Crystals that contain vanadium: search for a crystal with the required density of states near the Fermi level

The objective was a density of states near the Fermi level of 0.46 states/eV per atom, within 0.05 states/eV per atom, from one of 12 crystals that contain vanadium. Candidates were calculated one after another in SIESTA with BLYP. Previously calculated volumes per atom of the candidates are listed below.

```
candidate       volume per atom (Å³)
VRuO4 (Cmmm)                    10.6
V3Si (Pm-3n)                    13.6
VB2 (P6/mmm)                     8.2
VO2 (P4_2/mnm)                  10.3
K2VCS (P-6m2)                   24.3
VIr (P4/mmm)                    14.4
HfVO4 (Cmmm)                    11.8
TiVO4 (Cmmm)                    10.7
V3Ga (Pm-3n)                    14.2
NbVO4 (Cmmm)                    11.5
VAu2CS (P-6m2)                  18.2
V3CrO6 (R3)                     10.3
```

Among crystals that contain vanadium, earlier data showed volume per atom and density of states near the Fermi level mostly rising together: a larger volume per atom usually meant a higher density of states near the Fermi level. Candidates were picked accordingly.

Run one was done for NbVO4 and gave 0.61 states/eV per atom. Since the value exceeded the target, VO2 was chosen for its smaller volume per atom of 10.3 Å³. The result was 0.55 states/eV per atom. A linear estimate from the last two results placed the target near a volume per atom of 8.5 Å³. The closest remaining candidate, VB2 at 8.2 Å³, returned 0.46 states/eV per atom. This crystal fulfilled the target, 0.46 states/eV per atom, and the search ended after three runs.